The question is which of 11 crystals of four elements has a mean nearest-neighbour distance of 2.2032 Å, within 0.0300 Å. The mean nearest-neighbour distance is calculated with r2SCAN in the unnamed code, one candidate at a time.

Each candidate's mean atomic mass, which is known in advance, appears in the following table.

| candidate | structure | mean atomic mass (u) |
|---|---|---|
| Li2Ag2SO | Immm | 46 |
| Ca2Mg4TeS5 | C2/m | 39 |
| Sr2LiRuO6 | I4/m | 38 |
| ZrTi2Pb3O9 | Cm | 64 |
| NbW2CN2 | P-6m2 | 83 |
| CsRbBi2F8 | P2/m | 66 |
| Si3Ge2Sn2C3 | R3m | 50 |
| TiCuAgW | P4mm | 101 |
| CaGeCO | P3m1 | 35 |
| MnFe2CoNi12 | R-3m | 58 |
| YAl2GaN4 | Pm | 34 |

Among crystals of four elements, a higher mean atomic mass has in earlier results mostly gone with a larger mean nearest-neighbour distance, which served as a guide in choosing the next candidate.

For CaGeCO, the first crystal calculated, the mean nearest-neighbour distance is 2.0444 Å. As the value is below the target, Li2Ag2SO is chosen next for its higher mean atomic mass of 46 u, and it gives 2.0787 Å. Drawing a straight line through the last two points suggests a mean atomic mass of roughly 86 u, and NbW2CN2, at 83 u, is the closest candidate left. Its value is 2.1928 Å. Its result meets the target of 2.2032 Å within the tolerance, which identifies it as the crystal sought.